## Finding the biaxial strain in its plane that gives GaSe (single layer) the ionisation energy we want

We run VASP 6.6.1 with r2SCAN on GaSe (single layer) and change the biaxial strain in its plane until the ionisation energy lands on 5.968 eV, within 0.007 eV. We can only run calculations at 0, +1, +2 and +4 %, so those are the settings we have to work with.

At 0 %, our first calculation gives 6.046 eV.

Starting at an end of the range, we get a value that is too high. That leaves one direction to search in. +2 % comes next and gives 5.963 eV.

This one lands close enough to 5.968 eV, inside the tolerance, and the search ends.

Reading between the runs, we'd reach exactly 5.968 eV at about +1.88 %.